Among 11 crystals that contain silicon, a crystal with a transverse speed of sound of 3.9 km/s, within 0.1 km/s, is sought. Each transverse speed of sound comes from an r2SCAN calculation in GPAW 26.7.0, done one candidate after another. Known values of mean atomic mass for all candidates are as follows.

```
candidate,mean atomic mass (u)
Si2PbC3 (P6_3mc),49.90
Si3Ge (Cmcm),39.22
IrSi2 (fluorite),82.80
Mg2SiGeP4 (I-4),34.15
SiGe7 (P-43m),67.06
Ca3SiS (Imma),36.08
Si5Ge2Sn (Amm2),50.55
SiSe2 (I-42d),62.01
HfNiSi (half-Heusler),88.42
NbSi (Cmmm),60.50
Mg2SiGeAs4 (I-4),56.13
```

Earlier results for crystals that contain silicon show that those with a higher mean atomic mass mostly have a lower transverse speed of sound, and this guides the choice.

Starting with Si3Ge, the transverse speed of sound comes out as 4.6 km/s.

Si5Ge2Sn follows, as its mean atomic mass of 50.55 u is higher and the last result was too high. The result is 3.9 km/s.

That value lies within the tolerance, and the search among crystals ends here after two runs.